**Biaxial strain in the (0001) plane required for a target mean nearest-neighbour distance of LaAuGe (P6_3mc)**

At which biaxial strain in the (0001) plane does the mean nearest-neighbour distance of LaAuGe (P6_3mc) reach 2.829 Å, within 0.002 Å? Calculations with r2SCAN in VASP answer this. Runs can be performed at -1.5, -0.75, 0, +0.75 and +1.5 % and at no other setting.

Starting at 0 % gives 2.802 Å.

With the value too low and given that stretching a crystal usually moves its atoms apart, the next run uses +1.5 %. It gives 2.828 Å.

The result is within the tolerance, so the search stops here, after two runs.